Among 12 crystals of space group P-6, I searched for the one whose Debye temperature is 260 K, with a tolerance of 10 K. I calculated the Debye temperature for each candidate in turn using PET-OMAD-S in UPET.

The following table shows the volume per atom of the candidates, as known from earlier calculations.

```
candidate,volume per atom (Å³)
Pt6SiGe2,14.918
ZrPd4Si,15.190
Ti6GaSiB,14.573
Pd6SiGe2,14.489
TaWMoP3,14.567
Ta3VW2C6,11.165
TaVN2,10.226
Zr2Pd12Si3Ge,14.743
TiTaN2,10.812
Ta2WN3,11.029
Ta3V2WC6,10.869
Ta5NbN6,11.259
```

Earlier results for crystals of space group P-6 show that those with a larger volume per atom mostly have a lower Debye temperature. I used this to guide my choice.

1. The first candidate I calculated was TaVN2, and its Debye temperature came out as 596 K.
2. The value was too high. I therefore picked ZrPd4Si, with a larger volume per atom of 15.190 Å³, and got 266 K.

So this is the crystal I was searching for, and I stopped at this point.